For InP (zinc blende), I look for the pressure that brings the band gap to 1.385 eV, with a tolerance of 0.010 eV. Each run is a G0W0@PBE calculation in VASP. For the structures themselves I relied on a prior relaxation with PBEsol. The settings at which I am able to carry out runs are 0, 1, 2 and 3 GPa.

I begin at 1 GPa, which gives 1.290 eV. The value so far is too low, but I do not yet know which way to go. A second run at 2 GPa gives 1.381 eV. This is within the tolerance, so the search ends here.